Here are 11 crystals that contain phosphorus. We want one whose minimum direct gap comes to 0.4 eV, within 0.1 eV. Candidates are calculated one after another with PBE in FLEUR. The crystal structures were relaxed beforehand with PBEsol.

The following table lists the known mean atomic mass of each candidate:

```
candidate     structure  mean atomic mass (u)
Mg3SbP             P3m1                    45
AlGa3P4            Pmm2                    45
Ga4As3P            P3m1                    67
SrIn2P2        P6_3/mmc                    76
Ga4AsP3           P-43m                    56
LiCdP      half-Heusler                    50
Al6P5N             P31m                    28
K3P            P6_3/mmc                    37
GaBSbP             P3m1                    58
Al3AsP2           I-4m2                    36
Mg3PCl3           Pm-3m                    30
```

Among crystals that contain phosphorus, a higher mean atomic mass usually goes with a smaller minimum direct gap. The search uses this as a guide.

The first calculation is for Al6P5N. It yields 1.6 eV. The result is too high. The next pick is Ga4AsP3, with a higher mean atomic mass of 56 u. It returns 1.3 eV. This is above the target. A candidate with a higher mean atomic mass should help, and SrIn2P2 has one, at 76 u. Its result is 0.4 eV. The result falls within the tolerance. This is the crystal the search set out to find.